Which of 14 crystals of space group C2 has a band gap of 4.699 eV, within 0.200 eV? To find out, the band gap is calculated with r2SCAN in GPAW, one candidate at a time. From earlier calculations, the formation energy of each candidate is already known:

```
candidate       formation energy (eV/atom)
LuYTa2O8                             -3.54
Mg2Cd2HgTe3Se2                       -0.77
Cd2Sn2BiSb3                          -0.06
TiTaSi2Ge2                           -0.37
Al2B3As5                             -0.16
ZnCu2SnSeS3                          -0.56
Cd2HgTeSeS                           -0.55
Ti2GeO6                              -2.68
AlIn3As2N2                           -0.33
ZrTi3Si4Ge4                          -0.45
Ti2WSi3Ge3                           -0.33
ZnCu3SiSn3P8                         -0.12
Cd2Hg3Te4Se                          -0.38
Zn3Cd6HgTe8Se2                       -0.56
```

Earlier results for crystals of space group C2 show that those with a higher formation energy mostly have a smaller band gap. This guides the choice of the next candidate. The search starts with Al2B3As5, whose band gap turns out to be 1.254 eV. That is too low, so the next candidate should have a lower formation energy: Ti2GeO6, at -2.68 eV/atom. It gives 4.299 eV. The result is too low. Aiming higher, we pick a candidate with a lower formation energy, namely LuYTa2O8 with -3.54 eV/atom, and obtain 4.586 eV. This crystal meets the target, and the search stops here.